## Reaching a target lattice parameter c in ZnSiN2 (Pna2_1) by varying the share of Zn replaced by Mg

Goal: a lattice parameter c of 5.007 Å for ZnSiN2 (Pna2_1), within 0.002 Å, by choosing the share of Zn replaced by Mg. Method: PBEsol, run in VASP 6.6.1. Only the settings 0, 25, 50, 75 and 100 % are open to us.

First run: at 25 %, the result is 5.023 Å. Too high so far. We cannot yet tell which way to move. The second run, at 75 %, yields 5.006 Å.

That result is close enough to the target of 5.007 Å. The search stops here. Exactly 5.007 Å would correspond to about 72.1 %, interpolated between the runs.